This search goes through 15 crystals that contain arsenic for a band gap of 1.466 eV, within 0.060 eV. PBE+D3(BJ) calculations in GPAW treat one candidate at a time. Before these calculations, each structure was relaxed with PBE.

For every candidate the mean atomic mass is known in advance:

| candidate | structure | mean atomic mass (u) |
|---|---|---|
| Cu4SbAs | P4mm | 75.1 |
| Ga2Tl2SbAsP2 | Pmm2 | 100.9 |
| Hg2AsBr | P3m1 | 139.0 |
| MgGeAsP | R3m | 50.7 |
| Al2AsP | R3m | 40.0 |
| AlGaIn2As2P2 | Cm | 67.3 |
| Ga3InAs2P2 | Fmm2 | 67.0 |
| Al4SbAsP2 | Cm | 45.8 |
| Al3Sb2As | P3m1 | 66.6 |
| Al3Ga3AsP5 | Pmm2 | 43.3 |
| Ga6As5P | Cm | 68.7 |
| InAs | zinc blende | 94.9 |
| GaAlAs2 | Ima2 | 61.6 |
| Al3Ga3In2As6N2 | C2 | 62.3 |
| Ga2In2SbAsP2 | Pmm2 | 78.5 |

Earlier results for crystals that contain arsenic show that those with a higher mean atomic mass mostly have a smaller band gap. This guides the choice of candidate.

Hg2AsBr comes first. Its band gap is 0.000 eV. The last result is too low. A lower mean atomic mass points to Al3Sb2As (66.6 u), which gives 0.354 eV. That is too low, so the next candidate has a lower mean atomic mass: Al2AsP, at 40.0 u. It gives 1.408 eV. A match. Search finished after three runs.